The volume per atom of Si3Sn (P3m1) depends on the strain along [1-100] under uniaxial stress. The setting at which it reaches 23.980 Å³, within 0.030 Å³, is located here by calculations with r2SCAN in VASP. Only the settings 0, +1.2, +2.4 and +3.6 % are accessible to calculation.

The search begins at 0 %, where the value obtained is 23.458 Å³. The next run uses +1.2 % and gives 23.631 Å³. This setting was chosen because the value so far was too low, and stretching a crystal usually gives it more volume. According to a straight line through the last two points, the target lies at about +3.6 %. Of the available settings, +3.6 % is nearest. It yields 23.978 Å³. This result agrees with the target of 23.980 Å³ within the tolerance, and the search ends after three runs.